Finding the thickness of a film with (100) faces that gives SnO2 (P4_2/mnm) the wanted minimum direct gap

For SnO2 (P4_2/mnm), the minimum direct gap should come to 1.443 eV, within 0.020 eV, and the task is to find the thickness of a film with (100) faces that does this. Calculations are made with PBEsol in VASP 6.6.1. For reference, the settings that can be run are 4.8, 7.2, 9.5 and 11.9 Å. Values in between cannot be computed directly.

At 4.8 Å the result is 1.931 eV.
The value from the first run, taken at an end of the range, was too high. The settings left to try all lie on the same side of it. Of these, 9.5 Å is next, with a result of 1.560 eV.
The value changed the right way but not enough, so I go on to 11.9 Å, which gives 1.438 eV.
That is close enough to the target of 1.443 eV, and the search stops after three runs.

Below is the full list of these runs, in the order in which they were run.

```
thickness (Å)  minimum direct gap (eV)
4.8                              1.931
9.5                              1.560
11.9                             1.438
```